Search among crystals of space group P4/mmm for a target shear modulus

Question: which of 10 crystals of space group P4/mmm has a shear modulus of 101 GPa, within 4 GPa? The shear modulus is calculated with PET-OMat-S in UPET, one candidate at a time.

Volume per atom for each candidate, from earlier calculations:

```
candidate,volume per atom (Å³)
Fe6CoPt,12.3
Ti3Cu2Mo,15.0
Ti2MnIr,14.1
SrAl2Ag,22.3
ReW3,15.9
SnPb3Te2S2,31.1
K2TiWO6,12.6
LuGa2Pt,18.1
ScGaN2,10.8
MnCo7,11.0
```

For crystals of space group P4/mmm, earlier results indicate that the shear modulus is mostly lower where the volume per atom is larger. The search uses this to decide which candidate to try.

Starting with K2TiWO6 gives a shear modulus of 107 GPa.

That is too high. So the next candidate has a larger volume per atom: Ti2MnIr, with 14.1 Å³. It gives 98 GPa.

This is the one that was looked for, with the target of 101 GPa met.